## Finding the strain along [001] under uniaxial stress that gives TiWO4 (Cmmm) a specified density

The task is to find the strain along [001] under uniaxial stress at which the density of TiWO4 (Cmmm) reaches 7.376 g/cm³, within 0.007 g/cm³. This is answered by calculations with PBE in VASP 6.6.1. The settings for which runs can be made are limited to -2.4, -1.2, 0, +1.2 and +2.4 %. Values between or beyond these cannot be calculated.

At +2.4 %, the first calculation yields 7.312 g/cm³.

With the value too low, the choice of the next setting follows from physics: stretching a crystal usually lowers its density. The run at 0 % gives 7.378 g/cm³. The target is thus met within the tolerance, and the search concludes after two runs.